It is to be determined at which share of Te replaced by S the transverse speed of sound of PbTe (rock salt) reaches 1.812 km/s, within 0.010 km/s. This is answered by calculations with PBEsol in Quantum ESPRESSO 7.5. Runs are possible at the following settings only: 0, 25, 50, 75 and 100 %.

The first run is made at 100 % and gives 2.043 km/s. Because the first run was placed at the end of the available range and its value was too high, the search is restricted to the settings on one side. The next run uses 75 %, and 1.953 km/s is obtained. From a linear estimate based on the last two results, the target is expected near 36 %. The closest setting that can be used is 25 %, where 1.842 km/s is obtained. The last two runs are joined by a straight line, which meets the target at roughly 11 %. A run at 0 %, the nearest available setting, yields 1.809 km/s. This result is accepted as within the tolerance, and the search is concluded.